Calculations with PET-MAD-S 1.6 in UPET 0.3.1 are used to determine the biaxial strain in the (11-20) plane at which GaBP2 (P3m1) has a volume per atom of 16.11 Å³, to within 0.04 Å³. It should be kept in mind that the calculations were restricted to -1.6, -0.8, 0, +0.8 and +1.6 %.

A first calculation at 0 % gives a value of 15.72 Å³. The current value is too low, and the physics offers a clear guide here: stretching a crystal usually gives it more volume. Following this, the search turns to +1.6 %, where the value is 16.12 Å³. That result is close enough to the target, so no further runs are needed. In total the search took two runs.